### A crystal with a chosen mean nearest-neighbour distance among crystals that contain manganese

I looked for a crystal with a mean nearest-neighbour distance of 2.77 Å, within 0.03 Å, among 10 crystals that contain manganese, working through them one at a time with PBE in VASP. The table below lists the mean atomic mass of each candidate, which was already known.

| candidate | structure | mean atomic mass (u) |
|---|---|---|
| MnCuO2 | P-1 | 37.62 |
| TiMn2Co4Sb | P4/mmm | 64.40 |
| Mn2ZnAg | P4/mmm | 70.78 |
| Li2MnCo3O8 | R3m | 26.69 |
| MnCdSn2O6 | R3 | 50.08 |
| TiMnO4 | Cmmm | 27.80 |
| MnFe2CoNi8 | C2/m | 57.93 |
| Mn2Co3Pt2 | I4/mmm | 96.69 |
| MnAuSn | half-Heusler | 123.54 |
| MnCoNi2B2 | Fmm2 | 42.15 |

In earlier results for crystals that contain manganese, the ones with a higher mean atomic mass mostly have a larger mean nearest-neighbour distance too, so I picked candidates with that in mind.

To begin with I took TiMnO4, which gave 1.92 Å. To bring the value up, the next candidate needed a higher mean atomic mass, so I took Mn2Co3Pt2 (96.69 u), which gave 2.50 Å. This was too low, which called for a higher mean atomic mass. I chose MnAuSn at 123.54 u, and the result was 2.76 Å. That makes this crystal the one being looked for, and the search stops here.